Target strain normal to the plane for NbP (I4_1md) through adjustment of the biaxial strain in the (110) plane

We want to find the biaxial strain in the (110) plane at which NbP (I4_1md) has a strain normal to the plane of -0.302 %, give or take 0.070 %. The runs use PET-MAD-S 1.6 in UPET 0.3.1. Only the settings -1.5, -0.75, +0.75 and +1.5 % can be computed, and the search is restricted to these values.

We start at -1.5 % and obtain 0.722 %.

The result so far is too high, and a crystal that is stretched in a plane usually gets thinner across it. On that basis the search continues with -0.75 %, which returns 0.373 %.

Following a straight line through the last two runs leads to roughly +0.70 %. The closest available setting, +0.75 %, yields -0.310 %.

This is within the tolerance, so the search ends here.